This memo sets out a search among 8 crystals of space group P312 for a bulk modulus of 124.4 GPa within 4.0 GPa, calculating one candidate at a time with SevenNet-l3i5 in SevenNet.

For each candidate, the formation energy from previous calculations is tabulated below.

\begin{tabular}{lr}
\hline
candidate & formation energy (eV/atom) \\
\hline
SrBiSbO6 & -1.64 \\
Mn3ZnCd2Te6 & -0.15 \\
MnZnTe2 & -0.12 \\
Zr3Hf3O2 & -1.37 \\
Mn3Zn2CdTe6 & -0.14 \\
AlGaCu2O4 & -1.70 \\
PbSbAsO6 & -1.34 \\
GaBiTeO6 & -1.36 \\
\hline
\end{tabular}

In crystals of space group P312, earlier calculations show the bulk modulus tending to be lower when the formation energy is higher. Candidates are chosen with this in mind.

1. The first candidate is Zr3Hf3O2, with a bulk modulus of 141.7 GPa.
2. The value exceeds the target. We therefore moved to PbSbAsO6, whose formation energy is higher at -1.34 eV/atom, and obtained 99.2 GPa.
3. The value falls short of the target. We therefore moved to GaBiTeO6, whose formation energy is lower at -1.36 eV/atom, and obtained 126.8 GPa.

That matches the target of 124.4 GPa, so this is the crystal being looked for.